Calculations with PBEsol, done in VASP, are used to find the biaxial strain in the (001) plane at which the Drude plasma energy of CuAu (P4/mmm) comes to 8.58 eV, within a tolerance of 0.01 eV. For reference, the available settings are 0, +0.5, +1 and +1.5 %, and no others.

A first run is made at 0 %. The result is 8.38 eV.

Since the first run already used the outermost setting and fell short, only one side of the range is left to try. With +1 %, the value comes out at 8.58 eV.

After two runs, the answer is +1 %, where the value is 8.58 eV, in agreement with the target of 8.58 eV.